**Search for a target mean nearest-neighbour distance among crystals that contain tungsten**

Using PET-OMat-S in UPET 0.3.1, the mean nearest-neighbour distance is calculated for candidates from a set of 13 crystals that contain tungsten, one after another, until one reaches 2.4722 Å within 0.0300 Å. The following table gives the known mean atomic mass of every candidate.

```
candidate  structure  mean atomic mass (u)
Li2IrWO6         R-3                 48.59
WMo             Ama2                139.90
PdWSi          P-62m                106.12
TaWMo2C4       P-6m2                 75.59
TiWN            Cmmm                 81.90
W2Mo            C2/m                154.54
WMo           P2_1/m                139.90
WB2             R-3m                 68.49
TaNbCo9W         R3m                 82.34
W2Si          I4/mcm                131.92
V2CrWN2         P4mm                 60.96
CrW2TeO12       Imm2                 46.20
Ta2CoW       Heusler                151.17
```

Earlier results for crystals that contain tungsten indicate that the mean atomic mass and the mean nearest-neighbour distance mostly rise together. Candidates with a higher mean atomic mass are therefore expected to have a larger mean nearest-neighbour distance.

The calculation for WMo (Ama2), the first candidate, gives 2.6024 Å.

The value exceeds the target. The next choice is W2Si, which has a lower mean atomic mass of 131.92 u, and the calculation gives 2.5311 Å.

This is too high, so the next candidate should have a lower mean atomic mass: PdWSi, with 106.12 u. It gives 2.4521 Å.

That result is within the tolerance, so this is the crystal that was sought.